Problem: at which strain along [1-100] under uniaxial stress does the minimum direct gap of MgCd2Te2Se (P3m1) reach 0.827 eV, within 0.005 eV? We answer this with PBEsol calculations in Quantum ESPRESSO 7.5. Calculations are available only at the following settings: -2.4, -1.6, -0.8 and 0 %.

We begin at −1.6 % and obtain 0.757 eV. So far the value is below the target. A second point at −0.8 % gives 0.792 eV. A straight line through the last two runs reaches the target at about 0.00 %. The nearest available setting is 0 %, which gives 0.827 eV. With 0.827 eV at 0 %, the target is met. In total, three runs were needed.